# Finding a crystal with the wanted electron affinity among sheets that contain bismuth

Which of 14 sheets that contain bismuth has an electron affinity of 4.39 eV, within 0.05 eV? We calculate the electron affinity one candidate at a time with HSE06@PBE in GPAW 26.7.0. The crystal structures used here had been relaxed beforehand with PBEsol.

We already have the band gap for all candidates from earlier calculations. Here they are:

| candidate | band gap (eV) |
|---|---|
| Bi6Te6Se2S | 1.41 |
| BiI3 | 3.30 |
| Bi5SbSe9 | 1.20 |
| SrBiO2F | 2.12 |
| BiClO | 3.79 |
| Bi4Te3S3 | 0.84 |
| BiSb3Te4S2 | 1.14 |
| Bi4Sb2Te9 | 1.21 |
| SrBiTe2F | 0.93 |
| BiPS3 | 1.45 |
| Bi4Sb2Te7S2 | 1.09 |
| NaAgBi2Cl8 | 3.12 |
| KBiCl4 | 3.65 |
| BiSb3TeSe5 | 1.02 |

For sheets that contain bismuth, earlier calculations suggest that the band gap and the electron affinity tend to move in opposite directions: a larger band gap mostly means a smaller electron affinity. That guides which candidate to try.

The search begins with Bi6Te6Se2S. Its electron affinity is 4.29 eV. That is too low, so a crystal with a smaller band gap is next: BiSb3Te4S2, whose band gap is 1.14 eV. It gives 4.03 eV. The step to BiSb3Te4S2 went against expectations and away from the target. The band gap alone does not decide the outcome, and we continue from here. As the result is below the target, SrBiTe2F was chosen next for its smaller band gap (0.93 eV). This gives 4.40 eV. This crystal meets the requirement, which finishes the search after three runs.